Among 14 crystals that contain tungsten, a crystal with a mean nearest-neighbour distance of 2.14 Å, within 0.03 Å, was sought. Candidates were calculated one after another with LDA in Quantum ESPRESSO.

The candidates and their known values of mean atomic mass were as follows.

| candidate | mean atomic mass (u) |
|---|---|
| WBC (P-6m2) | 68.9 |
| AlWB (Cmcm) | 73.9 |
| Nb2W2Mo (I4/mmm) | 129.9 |
| ZrHfTa2W2 (Pmma) | 166.5 |
| Zn6WO8 (Fm-3m) | 46.9 |
| CoWGe (P3_112) | 105.1 |
| AlNiWMo (F-43m) | 91.4 |
| NbWCN (P4/mmm) | 75.7 |
| WMoSe2S2 (P-6m2) | 83.6 |
| ZrW2 (cubic Laves) | 153.0 |
| WClO2 (P4/mmm) | 62.8 |
| WMoSi4 (C2/m) | 65.4 |
| TaWMo (Fmm2) | 153.6 |
| WMoC2 (P-3m1) | 76.0 |

Earlier results for crystals that contain tungsten had shown that those with a higher mean atomic mass mostly had a larger mean nearest-neighbour distance. This guided the choice of candidates.

1. ZrHfTa2W2 was calculated first and gave 2.81 Å.
2. A result that high called for a lower mean atomic mass. The next candidate, WMoSe2S2, with a mean atomic mass of 83.6 u, gave 2.45 Å.
3. Since the value was above the target, the search moved to a lower mean atomic mass with Zn6WO8, at 46.9 u, which gave 2.07 Å.
4. From the last two results, a straight line gave a mean atomic mass of roughly 53.7 u for the target. WClO2, with 62.8 u, was nearest among those left and gave 2.01 Å.
5. Contrary to the rule of thumb, WClO2 gave a result further from the target. The mean atomic mass evidently did not decide everything, and the search continued. A result that low called for a higher mean atomic mass. The next candidate, WMoC2, with a mean atomic mass of 76.0 u, gave 2.18 Å.
6. A linear estimate from the last two results placed the target near a mean atomic mass of 72.9 u. The closest remaining candidate was AlWB, at 73.9 u, which gave 2.15 Å.

With this result, the crystal that had been sought was found after six runs.